Finding a crystal with a given volume per atom among crystals of space group P3m1

For 13 crystals of space group P3m1, the aim was to find one with a volume per atom of 14.73 Å³, within 0.60 Å³. The volume per atom was obtained one candidate at a time, with PET-OMat-S+D3(BJ) in UPET.

The following table lists the mean atomic mass of each candidate, as already known:

```
candidate     mean atomic mass (u)
LuCuAsI                      110.1
AlGa5N6                       38.3
Al4Ga2Sb4AsP                  70.0
Al8Te2Se3S3                   50.3
Mg2IBr3                       69.2
Ga5In3Te3Se5                  91.9
ZnCd3Te2Se2                  102.0
AlAsN2                        32.5
Zn2Hg2TeSe2S                 106.2
LuCuSbI                      121.8
Sn3Se4S2                      81.8
SiPbN2                        65.8
LuCuBiI                      143.6
```

The candidates were chosen with the help of earlier results for crystals of space group P3m1, in which a higher mean atomic mass mostly goes together with a larger volume per atom. First, Ga5In3Te3Se5 was calculated, with a result of 28.23 Å³. To bring the result down, AlAsN2 was taken next, as its mean atomic mass of 32.5 u is lower. It gave 13.51 Å³. A linear estimate from the last two results places the target at a mean atomic mass of about 37.4 u. The nearest remaining candidate is AlGa5N6, at 38.3 u, which gave 11.32 Å³. The rule of thumb did not hold for AlGa5N6: its result lies further from the target. So more than the mean atomic mass counts, and further candidates were calculated. To bring the result up, SiPbN2 was taken next, as its mean atomic mass of 65.8 u is higher. It gave 14.92 Å³. This agrees with the target of 14.73 Å³ within the tolerance, and the search was concluded with this crystal. In total, four runs were made.